**Using biaxial strain in the (100) plane to steer BaSrZr2O6 (Amm2) toward a chosen volume per atom**

We look for the biaxial strain in the (100) plane that brings the volume per atom of BaSrZr2O6 (Amm2) to 14.606 Å³, within 0.040 Å³, calculating each setting with PBEsol in VASP 6.6.1. We can only run the calculations at -2, -1, 0, +1 and +2 %.

We start at 0 % and get 14.392 Å³.
The value so far is too low. Since stretching a crystal usually gives it more volume, we move to +1 %, which gives 14.602 Å³.
The value lies within the tolerance of the target, so no further runs are needed.